Which of 12 lead vacancies has a defect formation energy of 1.3 eV, to within 0.1 eV? We calculate the defect formation energy with PBE in the unnamed code, one candidate at a time.

Earlier calculations have already provided the outward shift of the neighbours for all candidates. They are collected in the following table.

```
candidate   crystal structure                                       defect  mean outward shift of neighbours (Å)
GaHg2PtPb2               R-3m                 Pb vacancy, cell of 23 atoms                                  -0.2
GePb2                   I-4m2  Pb vacancy (next to 4 Ge), cell of 29 atoms                                  -0.9
InPt5Pb                P4/mmm                 Pb vacancy, cell of 27 atoms                                   0.0
ZrTiPb2O6                P4mm                 Pb vacancy, cell of 29 atoms                                   0.0
SiGe2Pb                Pmn2_1                 Pb vacancy, cell of 31 atoms                                  -0.4
SnPbTe2                  C2/m                 Pb vacancy, cell of 31 atoms                                   0.0
Ti2CdPb                I4/mmm                 Pb vacancy, cell of 31 atoms                                  -0.1
Pb4TeSeS2                 R3m   Pb vacancy (next to 6 S), cell of 31 atoms                                   0.2
GePb3C2                  P3m1   Pb vacancy (next to 1 C), cell of 23 atoms                                  -0.1
SiGe2Pb3C6               P31m                 Pb vacancy, cell of 35 atoms                                   0.0
CdPb5Te6                 C2/m   Pb vacancy (site 1 of 3), cell of 23 atoms                                   0.0
Pb7SeS6                  C2/m   Pb vacancy (site 4 of 4), cell of 27 atoms                                   0.2
```

Among lead vacancies, a larger outward shift of the neighbours has mostly gone together with a higher defect formation energy in earlier results, and this guides our choice.

Our first candidate, the Pb vacancy in InPt5Pb, has a defect formation energy of 3.3 eV.

This is too high, so we turn to a crystal with a smaller outward shift of the neighbours: the Pb vacancy in SiGe2Pb, whose outward shift of the neighbours is -0.4 Å. It gives 1.3 eV.

This is the crystal we were looking for, and the search ends here after two runs.